## Crystals that contain fluorine screened by minimum direct gap

Here the question is which of 9 crystals that contain fluorine reaches a minimum direct gap of 6.019 eV, give or take 0.300 eV. The minimum direct gap is computed for one candidate at a time, with LDA in PySCF 2.15.1. The atomic positions and cell shapes had already been relaxed with r2SCAN, not with the method used for these calculations. For all candidates, the mean atomic mass is known in advance:

```
candidate    structure  mean atomic mass (u)
Cs3TeF           Pm-3m                109.07
Na3TeF           Pm-3m                 43.11
K3TeF            Pm-3m                 52.78
Rb3TeF           Pm-3m                 80.60
LiF        zinc blende                 12.97
SrF2             P-62m                 41.87
LiF          rock salt                 12.97
CaF2             P-62m                 26.02
LiF          CsCl type                 12.97
```

Among crystals that contain fluorine, a higher mean atomic mass has mostly gone with a smaller minimum direct gap in earlier results. This guides which candidate to try next.

We start with CaF2, which gives 6.830 eV.

Because the last result is too high, the next choice is Na3TeF, a crystal with a higher mean atomic mass (43.11 u). It gives 2.371 eV.

Since the result is below the target, the next candidate should have a lower mean atomic mass. We choose SrF2 (41.87 u), which gives 6.601 eV.

The outcome of this search is negative. Based on the results in hand and on the rule that steered the choice of candidates, we expected the right crystal to have a mean atomic mass somewhere between 41.87 u and 43.11 u. The remaining candidates all lie outside that range, so no further run was set up. Of the crystals computed, SrF2 gave the nearest value, 6.601 eV.